In this section I look among 11 crystals of space group I-42d for one whose band gap is 1.3 eV, to within 0.1 eV. Each candidate was calculated in turn with PBEsol, using FLEUR. I did not relax the structures with the method used for the properties but beforehand, with PBE. I list here the mean atomic mass of the candidates, a quantity already available for all of them.

| candidate | mean atomic mass (u) |
|---|---|
| ZnSiAs2 | 60.8 |
| InCuTe2 | 108.4 |
| GaAlN2 | 31.2 |
| AlCuS2 | 38.7 |
| CdSiAs2 | 72.6 |
| YCuS2 | 54.1 |
| AgInTe2 | 119.5 |
| AgGaS2 | 60.4 |
| MgCdTe2 | 98.0 |
| CuInS2 | 60.6 |
| LiBS2 | 20.5 |

In earlier results for crystals of space group I-42d, the mean atomic mass and the band gap have mostly moved in opposite directions, a higher mean atomic mass going with a smaller band gap. I follow this trend in picking the next candidate.

I began with AgGaS2, for which the band gap comes out as 0.7 eV.

Too low. The next choice is therefore AlCuS2, with a lower mean atomic mass of 38.7 u. Its result is 1.5 eV.

A linear estimate from the last two results places the target near a mean atomic mass of 44.1 u. The closest remaining candidate is YCuS2 (54.1 u), which gives 1.3 eV.

This is the crystal I was looking for, so the search ends here, after three runs.